To find a crystal among 13 films that contain platinum with a maximum atomic spin moment of 2.051 μB to within 0.090 μB, sequential PBE calculations were carried out in SIESTA. The calculations were carried out on structures relaxed with PBEsol.

Values of the density of states near the Fermi level from earlier calculations were available for all candidates and are given below.

| candidate | crystal structure | film | DOS within 0.2 eV of the Fermi level (states/eV per atom) |
|---|---|---|---|
| Ni6Pt(100) | C2/m | 15.0 Å | 1.63 |
| Ni3PdPt(100) | – | 7 Å, Pt at the surface | 1.69 |
| Ni6PdPt(110) | – | 8 Å, Pt at the surface | 1.70 |
| Fe3Pt3Ge2(111) | – | 8 Å, Pt at the surface | 0.64 |
| Fe2CoPt(110) | Pmmm | 8.5 Å | 0.85 |
| CoPt(11-20) | WC type | 9.4 Å | 1.24 |
| Ni3PdPt2(100) | – | 8 Å, Pt at the surface | 1.46 |
| MnPtSb2(11-20) | – | 8 Å, Pt at the surface | 0.57 |
| Co2Ni2Pt(11-20) | R3m | 6.4 Å | 1.37 |
| FeNi2Pd2Pt(100) | C2 | 6.5 Å | 1.14 |
| FePt2Mo(110) | P4/mmm | 7.7 Å | 0.83 |
| CoNiPt(100) | P4/nmm | 5.3 Å | 1.40 |
| V2Ni3Pt3Si3Ge(110) | – | 7 Å, V at the surface | 0.82 |

Previous results on films that contain platinum showed the density of states near the Fermi level and the maximum atomic spin moment mostly moving in opposite directions, those with a higher density of states near the Fermi level having a smaller maximum atomic spin moment. This guided the search.

The first candidate was Ni3PdPt2(100), with a calculated maximum atomic spin moment of 0.803 μB. To raise the result, we selected Fe2CoPt(110), whose density of states near the Fermi level of 0.85 states/eV per atom was lower, and obtained 3.042 μB. A linear estimate from the last two results indicated a density of states near the Fermi level of about 1.12 states/eV per atom. The nearest remaining candidate, FeNi2Pd2Pt(100) (1.14 states/eV per atom), yielded 3.167 μB. With FeNi2Pd2Pt(100), the result moved in the wrong direction, which indicated that the density of states near the Fermi level was not all that counted. Further candidates were calculated. As the result was too high, CoNiPt(100) followed, with a higher density of states near the Fermi level of 1.40 states/eV per atom. It gave 1.907 μB. From a straight line through the two latest results, the target was expected near a density of states near the Fermi level of 1.37 states/eV per atom. We therefore calculated Co2Ni2Pt(11-20), with 1.37 states/eV per atom, and obtained 1.961 μB. This value fell within the tolerance, so the crystal was accepted and the search was concluded.